Using rev-vdW-DF2 in CP2K 2026.2, we searched for the pressure at which SrWO4 (I4_1/a) has a mean nearest-neighbour distance of 1.9187 Å, within 0.0010 Å. Only 0, 2.5, 5, 7.5 and 10 GPa are available as settings for the runs.

The first run, at 0 GPa, gives 1.9259 Å. The current result is too high. Because pressure usually brings the atoms closer together, the search moved to 2.5 GPa, which gave 1.9184 Å. The result is close enough to 1.9187 Å, so no further runs were needed. From interpolation between the runs, we estimate that 1.9187 Å is met exactly at about 2.40 GPa.